Calculations with PBEsol, carried out in VASP, are used to find the strain along [1-100] under uniaxial stress that brings the Fermi velocity of Al2PN (R-3m) to 8.23 ×10⁵ m/s, within 0.01 ×10⁵ m/s. The data cover the settings -0.75, 0, +0.75 and +1.5 % and no others.

A first calculation at +1.5 % returns 8.15 ×10⁵ m/s. Too low a value at the very first setting, which lies at one end of the range, leaves settings on one side only. Of these, 0 % is tried next and gives 8.19 ×10⁵ m/s. Moving further in the same direction, to −0.75 %, gives 8.23 ×10⁵ m/s. Here the result is close enough to 8.23 ×10⁵ m/s to fall within the tolerance, which ends the search.